The question here is at which share of Pt replaced by Pd the density of PtSi2 (Pnnm) reaches 8.201 g/cm³, within 0.100 g/cm³. Calculations with MACE-MPA-0 in MACE are used to answer it. Only the settings 0, 25, 50, 75 and 100 % were available for the runs.

At 0 %, the first run yields 8.497 g/cm³. A value that is too high at an end of the range leaves just one direction to go. So the search moves to 25 %. This run gives 7.787 g/cm³. No setting reaches the target. The neighbouring settings 0 % and 25 % give results on either side of 8.201 g/cm³, but neither lies within the tolerance. The closer of the two is 0 %, with 8.497 g/cm³. A straight line between the two results reaches the target at about 10 %.